I search 9 crystals of space group Pnma for a Debye temperature of 379.7 K, within 9.0 K. Each candidate gets its own r2SCAN calculation in VASP. The table below lists the mean atomic mass of each candidate, which is already known.

| candidate | mean atomic mass (u) |
|---|---|
| TiSi | 37.98 |
| NbPtSi | 105.36 |
| ZrPdSi | 75.24 |
| ZrMoSi | 71.75 |
| HfRuSi | 102.55 |
| TlAgS | 114.77 |
| MoP | 63.46 |
| PtSi | 111.58 |
| HfPtSi | 133.89 |

I let earlier results for crystals of space group Pnma guide the choice. In those, the Debye temperature is mostly lower where the mean atomic mass is higher.

1. For PtSi, the first candidate, the Debye temperature comes out at 335.8 K.
2. Too low, so I move to a lower mean atomic mass. HfRuSi has 102.55 u and comes out at 401.0 K.
3. A linear estimate places the target at a mean atomic mass near 105.50 u. Among the remaining crystals, NbPtSi with 105.36 u is closest. It gives 381.1 K.

This meets the target 379.7 K within the tolerance, and the search ends with this crystal.